## Crystals that contain silicon: search by effective hole mass

The task is to find, among 15 crystals that contain silicon, one with an effective hole mass within 0.07 mₑ of 0.61 mₑ. Each candidate requires a separate PBE calculation in SIESTA 5.4.2.

Known band gap of the candidates (earlier calculations):

```
candidate,band gap (eV)
HfSiGe4N8 (R3m),1.3
HfSi2SnO8 (Cmmm),2.2
SiGe3O8 (C2/m),1.4
Hf2SiGeO8 (Pmmm),1.5
Mg4TiSiO8 (F-43m),4.5
ZrHf2SiO8 (Pmm2),1.6
SiGeC2O8 (P1),4.0
Si6SnC7 (R3m),0.7
HfSi4C5 (R3m),1.1
ZrHfSiGeO8 (I-4),4.0
Si4SnC5 (Cm),1.0
Zr2Si3C5 (R3m),0.8
Li4SiCS6 (C2),1.2
ZnSiO3 (R3c),3.5
Si2Ge3Sn (Imm2),0.3
```

Earlier results for crystals that contain silicon show that those with a larger band gap mostly have a larger effective hole mass. This guides the choice of the next candidate. Calculation begins with ZrHfSiGeO8, which gives 1.52 mₑ. The result exceeds the target. The next candidate has a smaller band gap: HfSi2SnO8 (2.2 eV), giving 1.58 mₑ. Deviation: the result for HfSi2SnO8 lies further from the target, although its band gap suggested otherwise. The band gap is not decisive by itself. The search is continued. Since the value lies above the target, Zr2Si3C5 is chosen for its smaller band gap of 0.8 eV. It yields 1.08 mₑ. Since the value lies above the target, Si2Ge3Sn is chosen for its smaller band gap of 0.3 eV. It yields 0.05 mₑ. A linear estimate gives about 0.6 eV for the band gap required. Among the candidates not yet calculated, Si6SnC7 is closest at 0.7 eV. Its result is 0.57 mₑ. This is the crystal sought. The search is complete after five runs.